**Searching crystals of two elements for a given density**

The task is to find a crystal with a density of 20.92 g/cm³, within 0.20 g/cm³, among 15 crystals of two elements. Each candidate is calculated separately with SCAN+rVV10 in VASP.

For each candidate, the mean atomic mass is known in advance, as listed below.

| candidate | mean atomic mass (u) |
|---|---|
| VO2 (P4_2/mnm) | 27.6 |
| Bi2Se3 (R3m) | 131.0 |
| SiO2 (C222_1) | 20.0 |
| TiN (Pm-3m) | 30.9 |
| SnS (Cmcm) | 75.4 |
| AuPt2 (I4/mmm) | 195.7 |
| TeO2 (P4_12_12) | 53.2 |
| V2O5 (P2_1/m) | 26.0 |
| Ti5Ru3 (P4/mmm) | 67.8 |
| CdSe (P6_3/mmc) | 95.7 |
| Al2Co (antifluorite) | 37.6 |
| TiO2 (rutile) | 26.6 |
| Sb2Te5 (C2/m) | 125.9 |
| Al2Ir (antifluorite) | 82.1 |
| CdS (rock salt) | 72.2 |

Earlier work on crystals of two elements shows a common tendency. Those with the higher mean atomic mass mostly also have the higher density. The next candidate is chosen with this in mind.

1. We begin with Ti5Ru3, which gives 7.60 g/cm³.
2. Since the value is too low, the next candidate should have a higher mean atomic mass. For AuPt2 (195.7 u), the result is 21.05 g/cm³.

The result for AuPt2, 21.05 g/cm³, meets the target. In total, two runs were needed.